Screening crystals of two elements for a given Debye temperature

Question: which of 10 crystals of two elements has a Debye temperature of 400.15 K, within 20.00 K? The Debye temperature is calculated with SG4 in VASP, one candidate at a time. Known volume per atom, taken from earlier calculations, per candidate:

| candidate | structure | volume per atom (Å³) |
|---|---|---|
| SnO2 | I4_1/amd | 13.786 |
| W3Mo | Fm-3m | 15.657 |
| HgS | zinc blende | 25.500 |
| WMo3 | Fm-3m | 15.463 |
| ReO3 | ReO3 type | 13.368 |
| InSb | zinc blende | 34.564 |
| SnO2 | rutile | 12.205 |
| InAs | zinc blende | 28.150 |
| Mg2C | antifluorite | 13.257 |
| HgSe | zinc blende | 29.011 |

For crystals of two elements, earlier results indicate that the Debye temperature is mostly lower where the volume per atom is larger. The search uses this to decide which candidate to try. First candidate: SnO2 (rutile), with 516.63 K. This is too high. The next candidate is W3Mo, whose volume per atom is larger, at 15.657 Å³. It gives 394.95 K. That matches 400.15 K. Search done after two runs.